## The maximum zone-centre phonon frequency without LO shift of crystals that contain nitrogen and the search for a target value

The task here is to find, among 13 crystals that contain nitrogen, a crystal whose maximum zone-centre phonon frequency without LO shift is 631 cm⁻¹ within 20 cm⁻¹. Each candidate is calculated in turn with PET-MAD-S 1.6 in UPET. Before the search begins, the mean atomic mass is known for all candidates. The values are listed below.

```
candidate	mean atomic mass (u)
Si4GeSnN8 (R3m)	29.70
Hf4TiC2N3 (R3m)	82.79
BaGe6N8 (Imm2)	45.68
WMo3N4 (Fmm2)	65.96
Li2GeN2 (I4/mmm)	22.90
Zr2MoCN2 (P3m1)	53.07
Y2Sc5AlN8 (P4/mmm)	33.85
YSc3BN5 (R3m)	30.46
In6SbAs3N2 (P3m1)	88.62
YAl2InN4 (I-4)	39.21
TiTlCuN2 (P-4m2)	68.76
ScInN2 (I-42d)	46.95
Ta2W3MoN6 (Amm2)	91.12
```

We know from earlier results that, within crystals that contain nitrogen, a higher mean atomic mass usually comes with a lower maximum zone-centre phonon frequency without LO shift, and we let this guide the choice. For Ta2W3MoN6, the first candidate, the calculation yields 520 cm⁻¹. Too low. Following the rule of thumb, we move to a lower mean atomic mass and calculate TiTlCuN2 (68.76 u), which gives 533 cm⁻¹. We are below the target, so a crystal with a lower mean atomic mass comes next. For ScInN2, with 46.95 u, the value is 597 cm⁻¹. A straight line through the last two results puts the target at a mean atomic mass of about 35.36 u. Of the candidates left, Y2Sc5AlN8 comes nearest, at 33.85 u, and it gives 645 cm⁻¹. This is close enough to the target of 631 cm⁻¹, so this is the crystal we set out to find.